### Selecting, from crystals of three elements, a crystal of given effective hole mass

This section searches 15 crystals of three elements for one whose effective hole mass equals 0.76 mₑ, allowing a deviation of 0.09 mₑ. Each candidate is calculated separately in VASP with SCAN. The crystal structures used in these calculations had previously been relaxed with PBEsol. The minimum direct gap of each candidate is known from earlier calculations and is listed in the following table.

| candidate | structure | minimum direct gap (eV) |
|---|---|---|
| TaVO5 | P2_1/m | 2.0 |
| ScInN2 | R-3m | 1.9 |
| Lu2ZnO4 | I4/mmm | 3.2 |
| NaScO2 | R-3m | 5.3 |
| KGaO2 | P6_3/mmc | 1.9 |
| YAlO3 | cubic perovskite | 4.0 |
| Sc3InN4 | I4/mmm | 1.1 |
| Lu2MgO4 | I4/mmm | 3.9 |
| Mg2GeO4 | P-3m1 | 4.0 |
| ZrGeO4 | Cmmm | 1.9 |
| Li6AsN | P-6m2 | 1.7 |
| Ga2CdTe4 | I-4 | 1.4 |
| YTaO4 | P2/c | 4.9 |
| Si5GeC6 | P3m1 | 3.5 |
| Sc5InN6 | C2/m | 1.9 |

For crystals of three elements, previous results suggest that the minimum direct gap and the effective hole mass tend to rise together: those with a larger minimum direct gap mostly have a larger effective hole mass. This serves as a guide in the present search.

For YTaO4, the first crystal considered, the effective hole mass comes out as 1.86 mₑ.

Since the result exceeds the target, the next candidate is chosen with a smaller minimum direct gap. This is Lu2MgO4, with a minimum direct gap of 3.9 eV, and its calculation yields 1.33 mₑ.

Drawing a straight line through the two most recent results, the target corresponds to a minimum direct gap of roughly 2.8 eV. Among the candidates left, Lu2ZnO4, with 3.2 eV, lies closest, and its calculation gives 0.71 mₑ.

The result matches the target of 0.76 mₑ within the tolerance, so this crystal is identified as the one sought.